Crystals of space group P3m1 that contain phosphorus screened by bulk modulus

Among 12 crystals of space group P3m1 that contain phosphorus, one with a bulk modulus of 81 GPa, within 3 GPa, was sought. Each candidate was calculated in turn with PET-OMat-S in UPET 0.3.1. The table below lists the mean nearest-neighbour distance of the candidates, taken from earlier calculations.

```
candidate    mean nearest-neighbour distance (Å)
GaAlP2                                      2.38
Ga3InP4                                     2.41
In6SbAs4P                                   2.67
AlGa2PN2                                    2.01
AlIn7Sb5P3                                  2.68
Al5GaAs3P3                                  2.41
GaIn2P3                                     2.48
In6SbAsP2N2                                 2.42
In3SbAsP                                    2.66
Al6AsP5                                     2.39
B3AsPN                                      1.81
Al2BiP                                      2.50
```

In earlier results for crystals of space group P3m1 that contain phosphorus, those with a larger mean nearest-neighbour distance mostly had a lower bulk modulus, and this trend guided the search.

The first calculation, for AlIn7Sb5P3, gave a bulk modulus of 43 GPa.

This was too low, so a crystal with a smaller mean nearest-neighbour distance came next: Al6AsP5, with a mean nearest-neighbour distance of 2.39 Å. It gave 79 GPa.

This was the crystal that had been looked for, and the search ended after two runs.